## Among crystals of space group P3m1 that contain nitrogen, a crystal with the wanted density of states near the Fermi level

Which of these 11 crystals of space group P3m1 that contain nitrogen has a density of states near the Fermi level of 0.45 states/eV per atom, to within 0.02 states/eV per atom? We work through them one at a time with PBEsol in Quantum ESPRESSO. From earlier calculations we already know the volume per atom of every candidate. Here they are:

```
candidate  volume per atom (Å³)
Al3PN2                     13.2
CrRu2WN4                    9.6
Ti3VAl2N2                  12.5
In3PN2                     18.3
HfV2CN2                     9.6
BSbN2                      10.6
HfWCN                      11.0
AlIn2AsN2                  17.0
In4PN3                     17.5
HfTiCN                     11.2
Ga3PN2                     14.0
```

Earlier results for crystals of space group P3m1 that contain nitrogen show that those with a larger volume per atom mostly have a lower density of states near the Fermi level. We use this to guide the choice among the candidates.

Our first calculation is for In3PN2: 0.12 states/eV per atom.

Too low. The next candidate is Al3PN2, with a smaller volume per atom of 13.2 Å³, and it gives 0.14 states/eV per atom.

To bring the value up we choose a smaller volume per atom: CrRu2WN4 has 9.6 Å³ and gives 0.69 states/eV per atom.

A linear estimate from the last two results points to a volume per atom of about 11.2 Å³. The closest remaining candidate is HfTiCN, at 11.2 Å³. It gives 0.56 states/eV per atom.

A straight line through the last two results puts the target at a volume per atom of about 12.6 Å³. Of the candidates left, Ti3VAl2N2 comes nearest (12.5 Å³), and it gives 0.54 states/eV per atom.

End of search, five runs in total. To reach 0.45 states/eV per atom, the crystal would need a volume per atom between 12.5 Å³ and 13.2 Å³, as both the results and the search rule indicate. None of the remaining untried candidates lies there. The closest value we obtained was 0.54 states/eV per atom, for Ti3VAl2N2.